Tuning the density of LiGaGe (P6_3mc) by biaxial strain in the (0001) plane

To establish the biaxial strain in the (0001) plane that gives LiGaGe (P6_3mc) a density of 4.966 g/cm³, within 0.020 g/cm³, a series of rSCAN calculations is run in GPAW. Calculations are available only at -2, -1, 0, +1 and +2 %.

At 0 %, the starting point, the calculation gives 4.800 g/cm³. Stretching a crystal usually lowers its density, as is known. As the value so far is too low, the search continues with -2 %, which produces 4.969 g/cm³. This is within the tolerance of the target, and the search ends here.